Which of the crystals that contain mercury meets an elastic constant C12 target

The search covers 11 crystals that contain mercury. Sought: an elastic constant C12 of 91.77 GPa within 2.00 GPa, calculated with PBE in CP2K, one candidate per run.

Candidates and their formation energy from prior calculations:

```
candidate   structure  formation energy (eV/atom)
TaHg3      Cu3Au type                      0.4444
ZnCdHgTe3        P3m1                     −0.4635
ZrHg3      Cu3Au type                     −0.0833
HgPbTeSe          R3m                     −0.2447
ZnHgSiS4          I-4                     −0.5882
ZnCdHgS3         P3m1                     −0.5320
ZnHgS2           P3m1                     −0.4771
GaInHgTe4         I-4                     −0.4179
CdHgSeS          P3m1                     −0.4174
ZnHgSiSe4         I-4                     −0.4502
HgPbS2           R-3m                     −0.2393
```

Among crystals that contain mercury, those with a higher formation energy have mostly had a higher elastic constant C12 in earlier results. The choice follows this trend.

1. For ZnHgSiS4, calculated first, the result is 23.54 GPa.
2. Since the value is below the target, TaHg3 follows, with its higher formation energy of 0.4444 eV/atom. It gives 91.78 GPa.

The target was 91.77 GPa, and this crystal meets it. Search stopped after two runs.